The aim is to find the strain along [001] under uniaxial stress at which the uniaxial stress of Si3Ge2SnN8 (Pm) comes to 4.71 GPa, within 0.40 GPa. Calculations with PBE in VASP are used for this. Runs can be carried out at the following settings only: -2, -1, +1 and +2 %.

At -2 %, the first calculation yields -4.36 GPa. The value obtained is too low. Physically, more stretching needs more tensile stress. The search accordingly proceeds to -1 %, with a result of -2.20 GPa. A straight line through the last two runs reaches the target at about +2.2 %. The nearest setting available is +2 %, which gives 4.56 GPa. This value meets the tolerance, and no further runs are needed.

The table below records each run in the order performed.

| strain (%) | uniaxial stress (GPa) |
|---|---|
| -2 | -4.36 |
| -1 | -2.20 |
| 2 | 4.56 |